The aim is to find the strain along [111] under uniaxial stress that brings the volume per atom of GaN (zinc blende) to 11.253 Å³, with a tolerance of 0.020 Å³. Runs were done with LDA in SIESTA 5.4.2. Runs can only be performed at the following settings: -1.5, 0, +1.5 and +3 %.

The initial run was done at 0 % and yields 11.149 Å³.

The value so far is too low. Since stretching a crystal usually gives it more volume, the next run uses +3 %, which gives 11.368 Å³.

The linear estimate based on the last two points is about +1.4 %. Since +1.5 % is the nearest setting that can be used, it was run next and yields 11.255 Å³.

This falls within the tolerance, so the search is complete after three runs.